The task is to find, among 10 crystals that contain titanium, a crystal whose density of states near the Fermi level is 0.33 states/eV per atom within 0.03 states/eV per atom. We use PBEsol in the unnamed plane-wave code and calculate one candidate after the other. For each candidate, the volume per atom is known from earlier calculations, as shown in the table.

| candidate | volume per atom (Å³) |
|---|---|
| Ti2TaPd3Ge3 (Amm2) | 15.3 |
| SrZrTi2O6 (P4/mmm) | 11.4 |
| Zr2TiMoN4 (I-4m2) | 10.7 |
| TiTaAl4 (Amm2) | 15.7 |
| Ti4InSnC2 (P-6m2) | 14.6 |
| ZrHfTi2N4 (P4mm) | 10.6 |
| TiAl2 (P-3m1) | 16.3 |
| TiIrRuW (P4mm) | 14.8 |
| ZrTi3N2 (Amm2) | 13.0 |
| TiNbC2 (I4_1/amd) | 10.5 |

Among crystals that contain titanium, earlier results show the density of states near the Fermi level mostly rising with the volume per atom: a larger volume per atom usually means a higher density of states near the Fermi level. This guides the search. First we calculate Ti2TaPd3Ge3 and obtain 0.50 states/eV per atom. Too high. Next is ZrTi3N2, whose volume per atom is smaller, at 13.0 Å³. Its result is 0.50 states/eV per atom. We need a lower result, which points to a smaller volume per atom. SrZrTi2O6, with 11.4 Å³, gives 0.48 states/eV per atom. The value is too high, so we choose ZrHfTi2N4, which has a smaller volume per atom of 10.6 Å³. The calculation gives 0.38 states/eV per atom. The result is above the target. We therefore pick a crystal with a smaller volume per atom, TiNbC2 (10.5 Å³), and get 0.29 states/eV per atom. This is where the search stops without a match. Going by the results so far and the rule we used to pick candidates, the crystal we want should have a volume per atom between 10.5 Å³ and 10.6 Å³. None of the untried candidates falls in that window. The closest we got was TiNbC2, with 0.29 states/eV per atom.